Using GPAW at the PBE+D3(BJ) level, we calculate the minimum direct gap of 10 crystals that contain indium one at a time until a value of 0.94 eV, within 0.02 eV, is found. The table below gives the volume per atom of each candidate, taken from previous calculations.

| candidate | volume per atom (Å³) |
|---|---|
| Ga5In3TeSe7 (Cm) | 27.0 |
| InAlN2 (P3m1) | 13.0 |
| LiInS2 (P3m1) | 22.2 |
| Ga3InSe4 (Cm) | 25.7 |
| Al3InSb2As2 (P-4m2) | 27.1 |
| Ga5InTe5Se (Cm) | 29.6 |
| GaIn3Se3S (Cm) | 27.1 |
| GaInP2 (P3m1) | 23.0 |
| Ga3InTe4 (P3m1) | 31.0 |
| InCuO2 (R-3m) | 13.9 |

Among crystals that contain indium, previous calculations show that a larger volume per atom generally accompanies a smaller minimum direct gap. The selection is informed by this correlation.

We begin with GaIn3Se3S, for which the minimum direct gap is 0.51 eV. The result is below the target, so InCuO2, with a smaller volume per atom of 13.9 Å³, is calculated next and gives 0.72 eV. As this falls short of the target, a crystal with a smaller volume per atom is chosen next: InAlN2, with 13.0 Å³, which gives 0.95 eV. This crystal therefore meets the criterion of 0.94 eV, and the search concludes after three runs.